We look for the pressure at which the band gap of ZnAu2SiS4 (I-42m) reaches 1.38 eV, within 0.01 eV, using HSE06@PBE in GPAW 26.7.0. Before these calculations, the crystal structures were relaxed with r2SCAN. The available settings are 0, 2, 4 and 6 GPa, and runs are limited to these.

Starting at 4 GPa, the calculation yields 1.46 eV. Too high so far. To find the right direction, a second run at 0 GPa is made, giving 1.29 eV. Drawing a straight line through the last two points puts the target near 2.1 GPa. We run the closest available setting, 2 GPa, and get 1.38 eV. The target of 1.38 eV is thus met within the tolerance after three runs.